We need the biaxial strain in the (0001) plane that brings the in-plane stress of B2PN (R3m) to −5.5 GPa, within 1.0 GPa. Runs are made with PBE in CP2K 2026.2. We can run at -2, -1, +1 and +2 % and at no other setting.

Run 1 at −2 % gives −11.1 GPa. The value so far is too low. Since more stretching needs more tensile stress, the next setting is +1 %. It gives 4.9 GPa. A straight line through the last two runs reaches the target at about −1.0 %. The nearest available setting is −1 %. It gives −5.3 GPa. That meets the target of −5.5 GPa within the tolerance. No further runs are needed.